# Ag (hcp): choice of strain along [0001] under uniaxial stress for a target transverse strain

For Ag (hcp), the strain along [0001] under uniaxial stress is varied until the transverse strain comes within 0.03 % of -0.15 %. All runs use EAM in LAMMPS 22 Jul 2025. No setting other than -1, -0.5, +0.5 and +1 % is open for a run.

At +1 %, the first result is -0.27 %. A value that is too low calls for a change of setting. It is known that a crystal that is stretched in one direction usually shrinks across it. This points to +0.5 %. With +0.5 %, the value is -0.14 %. This lies close enough to the target of -0.15 %. The search stops after two runs.